For BaSnO3 (cubic perovskite), we seek the biaxial strain in the (111) plane giving a volume per atom of 13.569 Å³, with a tolerance of 0.030 Å³, from N12-SX calculations carried out in VASP 6.6.1. Calculations are available only at -3, -2, -1 and 0 %.

Starting at 0 %, we obtain 14.150 Å³.
The value so far is too high. Since stretching a crystal usually gives it more volume, the next run used -2 %, which gave 13.765 Å³.
The linear estimate from the last two runs places the target near -3.0 %. We run at -3 %, the closest available setting, and obtain 13.580 Å³.
This result lies within the tolerance, which ends the search after three runs.